This search covers 11 crystals that contain titanium. The target mean nearest-neighbour distance is 2.5250 Å, with a tolerance of 0.0300 Å. One candidate at a time is calculated with r2SCAN+SOC, using the unnamed plane-wave code. The table below lists the mean atomic mass of each candidate. These values are already known.

| candidate | mean atomic mass (u) |
|---|---|
| Ti2SiN (P6_3/mmc) | 34.46 |
| TiAl4Mo (Amm2) | 41.96 |
| ZrTi3N4 (I4/mmm) | 36.36 |
| Ti2PdPtGe2 (P-4m2) | 90.42 |
| Ti2Pb2P3Cl3 (P-6m2) | 70.94 |
| TiO2 (Pbca) | 26.62 |
| Ti2Pd3MoGe3 (Amm2) | 80.98 |
| TiMo2Si6 (C222) | 45.36 |
| Ti3NbN4 (Pmmm) | 36.57 |
| Ti3SiC4 (P-43m) | 27.47 |
| TiMo (Cmmm) | 71.91 |

Earlier results for crystals that contain titanium help here. In them, mean atomic mass and mean nearest-neighbour distance mostly increase together. The choice of candidate follows from this.

1. The search begins with Ti3NbN4, which gives 2.1162 Å.
2. The value is too low. We therefore choose a crystal with a higher mean atomic mass. That crystal is TiMo, with 71.91 u. It gives 2.6594 Å.
3. This is above the target. A lower mean atomic mass should help. Ti2Pb2P3Cl3 has a mean atomic mass of 70.94 u, and its result is 2.6334 Å.
4. This result is too high. A crystal with a lower mean atomic mass is tried next. That is TiMo2Si6, with a mean atomic mass of 45.36 u. It gives 2.5132 Å.

This is within the tolerance of the target. This crystal is the one we were looking for.